We search 10 films with (110) faces that contain selenium for an ionisation energy of 5.6 eV, within 0.1 eV. Each candidate needs its own calculation. These use PBEsol in GPAW 26.7.0. Previous calculations provide the mean nearest-neighbour distance for all candidates. They are listed in the following table.

```
candidate          crystal structure                    film  mean nearest-neighbour distance (Å)
Ti3Sn3Se2S10(110)                  –  8 Å, Se at the surface                                2.403
SnSe(110)                  rock salt                  12.6 Å                                2.783
GeSnTeSe(110)                   P4mm                   5.9 Å                                2.645
CsKSe(110)              half-Heusler                  14.2 Å                                3.370
MgSe(110)                zinc blende                   6.3 Å                                2.519
Sn4Pb2Te3Se3(110)               P2/m                   3.8 Å                                2.757
Pb2SeS(110)                   P4/mmm                  12.0 Å                                2.774
CdSe(110)                zinc blende                   6.5 Å                                2.585
ZnSe2(110)                      Pa-3                   4.4 Å                                2.416
InAgSe2(110)                   I-42d                   4.3 Å                                2.529
```

Earlier results for films with (110) faces that contain selenium show a trend. Those with a larger mean nearest-neighbour distance mostly have a lower ionisation energy. We use this to choose the next candidate.

We start with InAgSe2(110). The result is 5.8 eV.

Too high. We move to a larger mean nearest-neighbour distance and choose GeSnTeSe(110) (2.645 Å). The result is 4.2 eV.

The last result is too low. We therefore try CdSe(110), whose mean nearest-neighbour distance of 2.585 Å is smaller. This gives 5.6 eV.

The tolerance is met. We have found the crystal we were looking for.